### Which of the crystals that contain oxygen has the wanted elastic constant C13

Among 12 crystals that contain oxygen, which one has an elastic constant C13 of 111.4 GPa, within 3.0 GPa? To answer this, we calculate the elastic constant C13 with PBEsol in VASP 6.6.1, one candidate after another.

Each candidate's volume per atom is available from earlier calculations. These values appear in the table that follows.

```
candidate	structure	volume per atom (Å³)
LuY2ScO6	P-6m2	13.887
ScAgO2	P6_3/mmc	13.577
Na2HgO2	I4/mmm	15.432
AlAgO2	I-42d	12.530
Mg5ZnO6	P4/mmm	9.406
YTaGe2O8	I-4	10.515
CaAlSbO	P6_3mc	21.253
Mg3Zn2O5	R-3m	9.504
Zn3CdO4	P3m1	12.849
ScPb2SbO6	P4/mmm	13.314
CaZn2O3	I-4m2	13.395
LaAsO4	I4_1/a	13.171
```

We draw on earlier results for crystals that contain oxygen. In these, a larger volume per atom usually comes with a lower elastic constant C13. The search is guided accordingly.

1. We begin with Zn3CdO4. The result is 102.8 GPa.
2. The result lies below the target. We therefore turn to a crystal with a smaller volume per atom: YTaGe2O8, at 10.515 Å³. Its value is 134.2 GPa.
3. The last two results define a straight line. It reaches the target at a volume per atom of about 12.210 Å³. Among those left, AlAgO2 is closest, at 12.530 Å³, and gives 111.2 GPa.

This is the crystal we were looking for.